### Crystals that contain oxygen with a specified elastic constant C44

The task is to find, among 13 crystals that contain oxygen, one with an elastic constant C44 within 4.00 GPa of 18.48 GPa. Each candidate requires a separate PET-OMAD-S calculation in UPET 0.3.1.

Values of volume per atom for the candidates, from earlier calculations:

\begin{tabular}{lrr}
\hline
candidate & structure & volume per atom (Å³) \\
\hline
BaO2 & I4/mmm & 16.188 \\
ScBO3 & R-3c & 9.943 \\
AlBO3 & R-3c & 7.941 \\
Ba2WMoO8 & I-4 & 16.497 \\
MgCO3 & R-3c & 9.307 \\
KAgO & I4/mmm & 21.602 \\
Mg2Pt3O8 & P6\_3mc & 11.328 \\
CrReO6 & P4mm & 12.653 \\
Ba2NbAlO6 & Fm-3m & 12.553 \\
NaCoO2 & R-3m & 9.299 \\
NbVCO & R3m & 10.055 \\
ReW2O9 & P-3m1 & 13.582 \\
VBi2SbO8 & I-4 & 13.103 \\
\hline
\end{tabular}

For crystals that contain oxygen, earlier results indicate that the elastic constant C44 is mostly lower where the volume per atom is larger. The search uses this as a guide. Starting with ReW2O9, the calculated elastic constant C44 is 212.71 GPa. Too high. Next: Ba2WMoO8, with a larger volume per atom (16.497 Å³). Result: 26.56 GPa. The result exceeds the target. The next candidate has a larger volume per atom: KAgO (21.602 Å³), giving 7.52 GPa. The search ends without a result. From the results so far and the rule that guided the search, the wanted crystal should have a volume per atom between 16.497 Å³ and 21.602 Å³. No untried candidate lies in this range. The closest result is that of Ba2WMoO8, 26.56 GPa.